Determination of the shear strain between [001] and [100] at which KScBr4 (Cmmm) attains a specified mean nearest-neighbour distance

The aim is a mean nearest-neighbour distance of 2.749 Å (tolerance 0.001 Å) for KScBr4 (Cmmm), to be reached by adjusting the shear strain between [001] and [100]. All runs are carried out with SevenNet at the SevenNet-0 level. Only the settings 0, +1.5, +3 and +4.5 % can be used for runs.

Starting at 0 %, the calculation yields 2.757 Å. At the outermost setting used in the first run, the value came out too high, which leaves only the settings on one side. Of these, +3 % is taken next and gives 2.749 Å. The result agrees with the target, 2.749 Å, to within the tolerance. The search is therefore stopped.